## Finding a crystal with a given formation energy among crystals of three elements

Among 13 crystals of three elements, we look for one with a formation energy of -0.420 eV/atom ± 0.080 eV/atom. Candidates are calculated one by one with PBE in GPAW 26.7.0. The table lists the known mean atomic mass of every candidate.

| candidate | structure | mean atomic mass (u) |
|---|---|---|
| Al2SbP | R3m | 51.67 |
| Ge2SnSe3 | Cm | 83.48 |
| Ta2SiGe3 | Amm2 | 101.31 |
| SiPbO3 | cubic perovskite | 56.66 |
| Zr4H7O | P-43m | 32.33 |
| Ba6NaSc | P-6m2 | 111.49 |
| VMo2N3 | R32 | 47.48 |
| HfNi2Sb | P6_3/mmc | 104.41 |
| LaFeSi | I4_1md | 74.28 |
| ScBiN2 | C2/m | 70.49 |
| NbVO4 | P-4m2 | 34.64 |
| GeSn3C2 | C222_1 | 75.46 |
| Zn2TeSe | P4/mmm | 84.33 |

In earlier results on crystals of three elements, the formation energy was mostly higher for those with a higher mean atomic mass. This trend guides the choice.

We begin with NbVO4. Its formation energy comes out as -2.348 eV/atom.

This is too low, so the next candidate has a higher mean atomic mass: Ta2SiGe3, at 101.31 u. It gives -0.227 eV/atom.

To bring the value down, the next choice has a lower mean atomic mass: Zn2TeSe, with 84.33 u, giving -0.251 eV/atom.

This is too high, so the next candidate has a lower mean atomic mass: LaFeSi, at 74.28 u. It gives -0.368 eV/atom.

LaFeSi meets the target with -0.368 eV/atom, after four runs.